Here we want to know what shear strain between [001] and [100] brings the mean nearest-neighbour distance of Ga3InSb4 (Pmm2) to 2.7079 Å, within a tolerance of 0.0007 Å. Each step is a calculation with PBE using GPAW 26.7.0. You cannot pick any value you like here. Runs are possible at 0, +1.8, +3.6 and +5.4 %, and at no other settings.

Our first try is at 0 %, and it gives 2.7097 Å. Because we started at an extreme setting and the result was too high, there is only one direction left to go. Next comes +1.8 %, which gives 2.7064 Å. Neighbouring settings 0 % and +1.8 % bracket the target of 2.7079 Å, yet neither comes within the tolerance, so no setting works here. Of the two, +1.8 % comes closest, giving 2.7064 Å. Drawing a straight line between the two results, we would reach the target at about +1.0 %.